Here I looked for the biaxial strain in the (001) plane that gives In6SbAs4P (Pm) a mean nearest-neighbour distance of 2.638 Å, allowing a deviation of 0.002 Å. All runs used PBE in VASP 6.6.1. Keep in mind that we can only run the calculations at -2, -1, 0, +1 and +2 %, so the answer has to be one of those settings.

The first run, at 0 %, gives 2.661 Å. The current result is too high, and stretching a crystal usually moves its atoms apart. Putting those two together, the next setting to try was −2 %. It gave 2.638 Å. That is close enough to 2.638 Å, so no further runs were needed.